Using LDA in VASP 6.6.1, I searched for the biaxial strain in the (100) plane that brings the in-plane stress of ZrHfO4 (Pc) to −7.74 GPa, within 0.80 GPa. The settings are limited to -2, -1, +1 and +2 %, so any run has to use one of them.

The search began at +2 %, with a result of 7.86 GPa.

The current value is too high. More stretching needs more tensile stress, so I chose −1 % as the next setting. It gave −4.06 GPa.

The last two runs put the target at about −1.9 % on a straight line. At −2 %, the nearest available setting, I got −7.89 GPa.

Since this lies within the tolerance, no further runs were needed. The search took three runs in total.